The question is which of 11 crystals that contain boron comes within 0.05 eV of a band gap of 0.67 eV. Calculations with PBE in CP2K 2026.2 check one candidate at a time.

Earlier calculations give the mean nearest-neighbour distance of each candidate:

```
candidate          mean nearest-neighbour distance (Å)
Zr6Sn2B (P-62m)                                  2.805
B4PN3 (Cm)                                       1.635
GaBSO2 (Ima2)                                    1.691
B2SbP (P3m1)                                     2.053
InBN2 (P-4m2)                                    1.798
AlGa2BAs4 (P3m1)                                 2.345
RuB2 (Pmmn)                                      1.934
BSb (zinc blende)                                2.291
Mo4BP2C (P-3m1)                                  2.270
Al3B5As8 (Pm)                                    2.087
AlBSbAs (R3m)                                    2.253
```

Earlier results for crystals that contain boron show a trend: as the mean nearest-neighbour distance grows, the band gap mostly falls. This trend steers the choice of the next candidate.

The candidate B2SbP goes first and gives 0.41 eV.

The result falls short of the target. We move to a smaller mean nearest-neighbour distance and pick InBN2 (1.798 Å), which gives 0.67 eV.

The value falls within the tolerance, which makes this the crystal the search looks for.